Finding the share of Mg replaced by Cd that gives MgZnO2 (P3m1) a chosen Young's modulus

At what share of Mg replaced by Cd does the Young's modulus of MgZnO2 (P3m1) come to 98.73 GPa, give or take 2.00 GPa? This search answers the question with SevenNet-l3i5 calculations run in SevenNet. Runs are available at 0, 33.3, 66.7 and 100 % and at no other settings.

The first run, at 0 %, gives 114.63 GPa.
With the first run at a limit of the range and its value too high, the remaining choices all lie on one side. The run at 66.7 % yields 84.35 GPa.
Fitting a straight line through the last two runs, we expect the target near 35 %. The closest setting available is 33.3 %, and there the result is 100.02 GPa.
The result is close enough to the target of 98.73 GPa, and no further runs are needed.

The following table gathers the runs described above, kept in the order in which they were done.

| share replaced (%) | Young's modulus (GPa) |
|---|---|
| 0 | 114.63 |
| 66.7 | 84.35 |
| 33.3 | 100.02 |